Which of 12 crystals that contain sulfur has a band gap of 1.154 eV, within 0.040 eV? Calculations with B3LYP in VASP 6.6.1 are run for one candidate at a time. Before these calculations, all structures had been relaxed with PBE+D3(BJ).

The candidates and their known mean atomic masses are listed below.

```
candidate            mean atomic mass (u)
ZrSnSe2S2 (P3m1)                       72
MoSeS (P-6m2)                          69
SnS2 (CdI2 type)                       61
Hf2SeS3 (P3m1)                         89
HfSnSe3S (P3m1)                        94
Al4Se3S (P3m1)                         47
GeSeS (Ima2)                           61
W2TeS3 (Imm2)                          99
Mo2Se3S (P3m1)                         77
Sn5Se7S3 (Cm)                          83
ZrHfS4 (P-3m1)                         66
ZrHf4Ti3S16 (P-3m1)                    61
```

Among crystals that contain sulfur, a higher mean atomic mass mostly goes with a smaller value of the band gap, according to earlier results. The search uses this relation.

HfSnSe3S is calculated first. The result is 1.376 eV. The target lies below this value. The next crystal should have a higher mean atomic mass, and W2TeS3, at 99 u, is chosen. Its result is 1.151 eV. It meets the target of 1.154 eV within the tolerance. The search ends after two runs.